## Adjustment of the mean nearest-neighbour distance of Zn2SeS (P3m1) through the biaxial strain in the (0001) plane

Runs at different values of the biaxial strain in the (0001) plane were performed with SevenNet-l3i5 in SevenNet in order to bring the mean nearest-neighbour distance of Zn2SeS (P3m1) to 2.4109 Å, within 0.0010 Å. Runs are possible at 0, +1, +2 and +3 % only, and no other settings were considered.

The search is started at 0 %, which yields 2.3953 Å.
Because stretching a crystal usually moves its atoms apart, and the current value is too low, the search was moved to +2 %. There, 2.4105 Å was obtained.
The target value, 2.4109 Å, is thus reached within the tolerance, and the search was stopped.